The task was to find which of 13 crystals of space group R-3 has a band gap of 1.44 eV, within 0.20 eV. The band gap was calculated for one candidate at a time with PBEsol in SIESTA. Values of mean nearest-neighbour distance for all candidates, taken from previous calculations, were as follows.

| candidate | mean nearest-neighbour distance (Å) |
|---|---|
| NiCu5Sn6 | 2.5485 |
| La2CdSiO6 | 1.9720 |
| AlInB2O6 | 1.5202 |
| TaNbAg2O6 | 2.0659 |
| Cu5AgSn6 | 2.5866 |
| La2AlGaO6 | 2.0195 |
| CoCu5Sn6 | 2.5360 |
| ZrCdB2O6 | 1.5508 |
| Ba2ScBiO6 | 2.2250 |
| SiPbF6 | 1.8122 |
| La2PtGeO6 | 2.0640 |
| LiTaO3 | 1.9560 |
| CaZnC2O6 | 1.4870 |

For crystals of space group R-3, earlier results indicated that the band gap was mostly smaller where the mean nearest-neighbour distance was larger. The search made use of this.

The initial candidate, ZrCdB2O6, yielded a band gap of 4.01 eV. Too high. The next candidate, La2AlGaO6, had a larger mean nearest-neighbour distance (2.0195 Å) and gave 4.20 eV. The rule of thumb failed for La2AlGaO6, whose result moved further from the target. The mean nearest-neighbour distance was clearly not the only influence, and the search proceeded. With the result too high, the search moved to a larger mean nearest-neighbour distance: CoCu5Sn6 (2.5360 Å), which gave 0.00 eV. The value was below the target. TaNbAg2O6 followed, with a smaller mean nearest-neighbour distance of 2.0659 Å, and yielded 1.33 eV. This crystal satisfied the criterion, and the search was closed.